Selecting crystals of space group P6_3/m by volume per atom

Among 10 crystals of space group P6_3/m, one with a volume per atom of 12.3 Å³ within 0.7 Å³ is sought. SevenNet-0 calculations in SevenNet 0.13.0 treat one candidate at a time.

Candidates listed with their known mean atomic mass:

```
candidate  mean atomic mass (u)
Ca3FeN3                      31
Nb3Te4                      113
SiP2O7                       20
Ge3N4                        39
Si3Sb4                       82
Sn3N4                        59
SiAs2O7                      29
LaCl3                        61
LaH3O3                       27
Si3N4                        20
```

Among crystals of space group P6_3/m, a higher mean atomic mass has mostly gone with a larger volume per atom in earlier results. The choice of the next candidate relies on this, within crystals of space group P6_3/m only.

Ca3FeN3 comes first and gives 16.0 Å³. The next candidate, SiP2O7, has a lower mean atomic mass of 20 u and gives 12.0 Å³. The search stops here, since this crystal meets the target. Total: two runs.